The task is to find the biaxial strain in the (0001) plane at which Si4SnC5 (P3m1) has a maximum zone-centre phonon frequency without LO shift of 910 cm⁻¹, within 2 cm⁻¹. The calculations are carried out with PET-OMat-S in UPET 0.3.1. Calculations can only be run at the following settings: -3.6, -2.4, -1.2 and 0 %.

The first run, at 0 %, gives 905 cm⁻¹.
At the extreme setting the value is too low. With no setting further out to try, the search has to continue on the opposite side, and -2.4 % is the next candidate. Its result is 922 cm⁻¹.
From a straight line through the two most recent points, the target lies near -0.7 %. At -1.2 %, the nearest available setting, the result is 911 cm⁻¹.
The target of 910 cm⁻¹ is met within the tolerance, and the search ends here.